TiZnO3 (R-3): adjusting biaxial strain in the (0001) plane to reach a required birefringence

The task is to find the biaxial strain in the (0001) plane at which TiZnO3 (R-3) has a birefringence of -0.20, to within 0.01. Calculations with r2SCAN, run in the unnamed code, are used for this. The setting can take only the values -1.2, 0, +1.2 and +2.4 %, and each run uses one of these.

We begin at +1.2 %, which yields -0.25.

The target is higher than this. A second run, at +2.4 %, is needed to see in which direction to proceed, and it gives -0.27.

From a linear estimate based on the last two runs, the target should be reached at roughly −1.8 %. The nearest available setting is −1.2 %, so the next run is made there. It gives -0.20.

This agrees with the target of -0.20 to within the tolerance, which ends the search after three runs.